Task: among 12 crystals of space group Cm, find one with an effective electron mass of 0.616 mₑ to within 0.020 mₑ. Candidates are calculated one after another with r2SCAN in VASP 6.6.1.

For a start, here is the band gap of each candidate from earlier calculations.

| candidate | band gap (eV) |
|---|---|
| Cd3HgS4 | 1.1 |
| Mg4IBr7 | 3.7 |
| MgZnGe2O6 | 1.0 |
| Sc3B5N8 | 2.1 |
| Al2GaInSb2P2 | 0.3 |
| HfSnS4 | 0.5 |
| Al2In4As3P3 | 1.1 |
| AlGaB2N4 | 4.5 |
| Cd3Se2S | 1.2 |
| YScGa4N6 | 3.1 |
| ZrSi2SnSO7 | 2.3 |
| NaLiY2Se4 | 1.8 |

For crystals of space group Cm, past results show band gap and effective electron mass mostly rising together: a larger band gap, a larger effective electron mass. That steers the search.

We started with Cd3Se2S. Its effective electron mass comes out at 0.115 mₑ.

That falls short. Trying a larger band gap with YScGa4N6 (3.1 eV) gives 0.476 mₑ.

From a straight line through the last two results, we'd want a band gap near 3.8 eV. Mg4IBr7 comes nearest (3.7 eV) and gives 0.310 mₑ.

That went the wrong way for Mg4IBr7. Band gap clearly isn't the whole story, but the search goes on. Since the result is too low, the next candidate has a larger band gap. AlGaB2N4 (4.5 eV) gives 0.624 mₑ.

That matches 0.616 mₑ within the tolerance, so this is our crystal.